For CdS (wurtzite), the density depends on biaxial strain in the (0001) plane. The aim is a value of 4.637 g/cm³, within 0.006 g/cm³. The calculations are done with PBE in VASP 6.6.1. The settings at which a calculation may be performed are restricted to -0.8, 0, +0.8 and +1.6 %.

At 0 %, the first run yields 4.594 g/cm³. So far the result was too low. It is known that stretching a crystal usually lowers its density. That pointed to −0.8 % as the next setting. The run gave 4.636 g/cm³. The result 4.636 g/cm³ at −0.8 % is close enough to 4.637 g/cm³. It took two runs to get there.